Using WC in FLEUR MaX-R8.1, we look through 9 crystals of space group Fm-3m one by one for a band gap of 3.044 eV, within 0.100 eV. The geometries used here come from an earlier relaxation with r2SCAN.

For every candidate, the mean atomic mass is known in advance and is listed below.

```
candidate	mean atomic mass (u)
Ca2TiSiO6	25.2
Rb2NaSbCl6	52.8
Pd3Sn	109.5
K3Bi	81.6
Cs2AgAsBr6	92.8
Ba2ZrPbO6	66.9
InCu6Sn	76.9
Tl2SnI6	143.2
KYSn2O6	46.1
```

Earlier results for crystals of space group Fm-3m show that those with a higher mean atomic mass mostly have a smaller band gap, which guides the choice.

We start with Tl2SnI6, which gives 0.000 eV.

This is below the target, so we move to a crystal with a lower mean atomic mass, namely Rb2NaSbCl6 (52.8 u), which gives 2.989 eV.

That matches the target of 3.044 eV, and the search stops after two runs.